We search 12 crystals of three elements for one with a density of 5.48 g/cm³, within 0.20 g/cm³, computing candidates one by one with PBE in VASP. Each candidate's mean atomic mass is known beforehand and given below.

| candidate | mean atomic mass (u) |
|---|---|
| Mg3SnO (Pm-3m) | 42 |
| LiMg2Sn2 (C2/m) | 59 |
| Zr3AlN4 (I4/mmm) | 45 |
| TaSi5B2 (P6/mmm) | 43 |
| K6SbP (Fm-3m) | 48 |
| Y2SiO (P-4m2) | 55 |
| Si2Sb5Se (P4/mmm) | 93 |
| CeRh3B2 (P6/mmm) | 78 |
| Lu4ZrO (F-43m) | 135 |
| Na3TlCl4 (I4/mmm) | 52 |
| GeSn2N2 (P31m) | 68 |
| Li3ReBi (Pm-3m) | 83 |

The choice is guided by earlier results for crystals of three elements: where the mean atomic mass is higher, the density is mostly higher as well.

First up is Mg3SnO: 4.10 g/cm³. Too low. Moving to a higher mean atomic mass, we try LiMg2Sn2 (59 u) and get 3.89 g/cm³. Contrary to the rule of thumb, LiMg2Sn2 moved further from the target. Mean atomic mass alone does not decide the outcome, and we carry on. Since the result falls short, the next pick has a higher mean atomic mass: CeRh3B2 at 78 u, yielding 9.68 g/cm³. A linear estimate based on the last two results gives a mean atomic mass of about 64 u. Of the remaining crystals, GeSn2N2 is closest at 68 u, and its result is 5.40 g/cm³. The search is therefore over: this crystal meets 5.48 g/cm³.